## Finding the biaxial strain in the (001) plane that gives GaP (zinc blende) the wanted isotopically pure lattice thermal conductivity at 300 K

Task: find the biaxial strain in the (001) plane at which the isotopically pure lattice thermal conductivity at 300 K of GaP (zinc blende) reaches 117.6 W/(m K), within 0.4 W/(m K). We answer this with PET-OMAD-S calculations in UPET. You can run the calculation at -2.25, -1.5, -0.75 and 0 %, but at no other setting.

Run 1 is at 0 %. We get 110.4 W/(m K). The first setting was at the edge of the range. Its result is too low. The remaining settings all lie on one side of it. Next comes -1.5 %, which gives 116.7 W/(m K).

Right direction, too small a step. We continue to -2.25 %. The result is 117.7 W/(m K). The result is within the tolerance. The search is done.